I ask at which biaxial strain in the (001) plane the minimum direct gap of Ge4TeSeS2 (Pm) reaches 1.353 eV, within 0.010 eV, and answer it with GLLB-SC calculations in GPAW. The structures used here had been relaxed beforehand with rev-vdW-DF2, not with the method of the calculations themselves. Calculations can be done at -1, 0, +1 and +2 % and at no other settings.

Beginning with 0 %, I get 1.276 eV.

Too low. To find the direction I need a second point, and at −1 % I obtain 1.125 eV.

I reverse direction and try +1 %, as the last step went the wrong way. It yields 1.352 eV.

The result falls inside the tolerance, and I stop the search at this point.